Finding the biaxial strain in the (001) plane that gives NaHO (P2_1/m) a chosen mean nearest-neighbour distance

Question: at which biaxial strain in the (001) plane does the mean nearest-neighbour distance of NaHO (P2_1/m) reach 1.4133 Å, within 0.0006 Å? Calculations with PBEsol in the unnamed code answer it. The accessible settings are limited to -2, -1, 0, +1 and +2 %.

A first run at 0 % yields 1.4164 Å. Since the value is too high and the direction is not yet known, the next run is at −2 %. It gives 1.4224 Å.

A straight line through the last two runs reaches the target at about +1.0 %. The nearest available setting is +1 %, which gives 1.4135 Å. This lies within the tolerance of the target, so no further run is needed. Total: three runs.

In order, the runs were as follows.

| strain (%) | mean nearest-neighbour distance (Å) |
|---|---|
| 0 | 1.4164 |
| −2 | 1.4224 |
| 1 | 1.4135 |